Candidates: 15 crystals of space group P-43m. Wanted: a minimum direct gap of 3.49 eV, tolerance 0.10 eV. The minimum direct gap is computed candidate by candidate with LDA in GPAW.

Earlier calculations give the volume per atom for every candidate. These values are listed here.

```
candidate  volume per atom (Å³)
CuBC4N4                    15.0
Hf3TiO8                    10.3
Au4BrN                     21.9
Al4AsP3                    20.6
Ga4As3P                    21.7
Al3GaP4                    20.1
Sn3As4                     26.2
Si7Ge                      20.0
VCu3S4                     18.1
NbCu3S4                    19.2
TiSi3Ge4                   21.8
SiGe3C4                    11.3
TaCu3S4                    19.3
Na2Mg3Te4                  32.0
Mg3HgSe4                   25.9
```

Earlier results for crystals of space group P-43m show a trend. Those with a larger volume per atom mostly have a smaller minimum direct gap. This guides the choice of the next candidate.

VCu3S4 is calculated first. It gives 1.43 eV.

The result is below the target. Hf3TiO8 has a smaller volume per atom (10.3 Å³) and is tried next. It gives 3.50 eV.

This is the crystal the search was for. The search ends.